### A search for a target mean nearest-neighbour distance of ZrTiTe4 (single layer) by adjusting the biaxial strain in its plane

For ZrTiTe4 (single layer), the biaxial strain in its plane is varied until the mean nearest-neighbour distance reaches 2.813 Å within 0.001 Å, with each run calculated by PET-OMat-S in UPET. The choice is limited to -1.2, 0, +1.2 and +2.4 %, because runs were possible only at these settings.

The first run, at +2.4 %, gives 2.836 Å.

Up to this point the value was too high. It is known that stretching a crystal usually moves its atoms apart, so the search moved to 0 % and obtained 2.820 Å.

A linear estimate based on the last two runs points to about -1.0 %. We therefore run at -1.2 %, the closest available setting, and obtain 2.813 Å.

This is within the tolerance, so the search ended after three runs.

The runs described so far are summarised below in the order in which they were made.

```
strain (%),mean nearest-neighbour distance (Å)
2.4,2.836
0,2.820
-1.2,2.813
```